# Selection of crystals of space group P3m1 by effective hole mass

Calculations with PBE in VASP 6.6.1 are made, one candidate after another, to find which of 13 crystals of space group P3m1 reaches an effective hole mass of 0.42 mₑ within 0.03 mₑ.

The table below gives, for each candidate, the band gap obtained in earlier calculations.

<table>
<tr><th>candidate</th><th>band gap (eV)</th></tr>
<tr><td>MgGePN</td><td>1.3</td></tr>
<tr><td>LiYTeSe</td><td>1.0</td></tr>
<tr><td>AlB3N4</td><td>3.6</td></tr>
<tr><td>Mg2Cd2TeS3</td><td>0.4</td></tr>
<tr><td>Cd4Te3Se</td><td>0.3</td></tr>
<tr><td>ZrHfTiO6</td><td>1.9</td></tr>
<tr><td>GaIn5P6</td><td>0.4</td></tr>
<tr><td>Mg2Zn2TeS3</td><td>0.4</td></tr>
<tr><td>La2LuAlO6</td><td>2.5</td></tr>
<tr><td>MgZn2CdSe4</td><td>0.9</td></tr>
<tr><td>Mg2Zn3CdSe5S</td><td>1.1</td></tr>
<tr><td>AlGa2In3N6</td><td>0.3</td></tr>
<tr><td>YGaBN3</td><td>1.3</td></tr>
</table>

The selection is guided by a trend found earlier for crystals of space group P3m1: those with a larger band gap tend to have a larger effective hole mass. Starting with AlGa2In3N6, one obtains an effective hole mass of 0.18 mₑ. As the result falls short of the target, the next candidate should have a larger band gap. Mg2Cd2TeS3, with 0.4 eV, gives 0.28 mₑ. The value lies below the target. The search therefore turns to MgZn2CdSe4, whose band gap of 0.9 eV is larger, and obtains 0.32 mₑ. A straight line through the last two results places the target at a band gap of about 2.2 eV. Of the remaining candidates, La2LuAlO6 comes nearest (2.5 eV), and it gives 2.53 mₑ. Drawing a straight line through the last two points, one expects the target at a band gap of roughly 1.0 eV. LiYTeSe, with 1.0 eV, lies nearest to this and yields 0.37 mₑ. According to a linear estimate, a band gap of approximately 1.0 eV should meet the target. The nearest of the remaining crystals is Mg2Zn3CdSe5S, whose band gap is 1.1 eV, and the calculation gives 0.44 mₑ. This value agrees with the target of 0.42 mₑ within the tolerance, so this crystal is the one sought.